Calculations with SevenNet-l3i5+D3(BJ) in SevenNet 0.13.0 are used to find out at which share of Ti replaced by Zr the volume per atom of HfTi3O8 (C2/m) equals 12.3 Å³, within 0.1 Å³. Only the following settings are available for runs: 0, 33.3, 66.7 and 100 %.

The run at 33.3 % comes first and gives 11.6 Å³. Too low, but a single point says nothing about the slope. We therefore run at 100 %, which gives 13.0 Å³. If the value changes linearly, the target lies at about 67 %. So we take 66.7 %, the nearest setting, and find 12.3 Å³. That is within the tolerance, and the search is complete.